## Going through crystals that contain oxygen to match a minimum direct gap

We're looking through 11 crystals that contain oxygen for a minimum direct gap of 0.5 eV, with a tolerance of 0.1 eV. The minimum direct gap of each candidate is calculated with PBE+D3(BJ) in VASP as we go.

The table below lists the formation energy of each candidate, known from earlier calculations.

| candidate | structure | formation energy (eV/atom) |
|---|---|---|
| KP2HO6 | R32 | -1.0522 |
| HfGa2CdO6 | P-3m1 | -2.1517 |
| Ag2SO4 | Fddd | -0.8951 |
| GaCuO2 | P6_3/mmc | -1.3403 |
| CdSnO2 | Imma | -1.0548 |
| NiO2 | I4/m | -0.6486 |
| ScInO3 | P3m1 | -2.4118 |
| VOF3 | P4_1 | -2.5921 |
| LiLaSO | P4/nmm | -2.6166 |
| TiHgBi2O6 | P4mm | -1.5755 |
| LaBiO3 | Pmm2 | -2.2504 |

Here is what guides the choice: among crystals that contain oxygen, a higher formation energy mostly goes with a smaller minimum direct gap, going by earlier results.

First up is VOF3, at 3.0 eV.

That is too high, so a crystal with a higher formation energy comes next: NiO2, with a formation energy of -0.6486 eV/atom. It gives 0.5 eV.

That matches 0.5 eV, so the search ends here after two runs.